At what strain along [0001] under uniaxial stress does the maximum zone-centre phonon frequency without LO shift of TiSiC2 (P6_3mc) reach 765.32 cm⁻¹, to within 3.00 cm⁻¹? This is answered with a series of PBE calculations in VASP 6.6.1. The permitted settings are fixed at -3, -1.5, 0, +1.5 and +3 %, and no other values can be requested.

The first run, at 0 %, gives 781.91 cm⁻¹.

Too high. A single run cannot indicate the direction of change, so we try -3 % next, which gives 812.92 cm⁻¹.

A straight line through the last two runs reaches the target at about +1.6 %. The nearest available setting is +1.5 %, which gives 763.29 cm⁻¹.

As this falls within the tolerance, the search is complete after three runs.